Which of 9 single layers that contain chlorine has an effective hole mass of 1.23 mₑ, within 0.03 mₑ? The effective hole mass is calculated for one candidate at a time, with PBE in VASP. Below, the band gap of each candidate is given as found in earlier calculations.

```
candidate  band gap (eV)
YInSe2Cl2           2.44
In2NCl              0.91
PbCl2               3.08
InCl                2.79
AuCl                2.38
Ga2NCl              2.15
Al2NCl              2.49
MgCl2               6.00
MnCl2               1.80
```

For single layers that contain chlorine, earlier results suggest that the band gap and the effective hole mass tend to rise together. Candidates with a larger band gap are therefore expected to have a larger effective hole mass.

The search begins with In2NCl. Its effective hole mass is 0.20 mₑ.

The result lies below the target. The next candidate therefore has a larger band gap: PbCl2, at 3.08 eV, which gives 1.93 mₑ.

A linear estimate from the last two results places the target near a band gap of 2.20 eV. The closest remaining candidate is Ga2NCl (2.15 eV), which yields 0.47 mₑ.

Next comes Al2NCl, whose band gap of 2.49 eV is closest to the linear estimate of 2.63 eV. Its result is 1.23 mₑ.

The result is close enough to 1.23 mₑ, so this crystal is the one the search was looking for.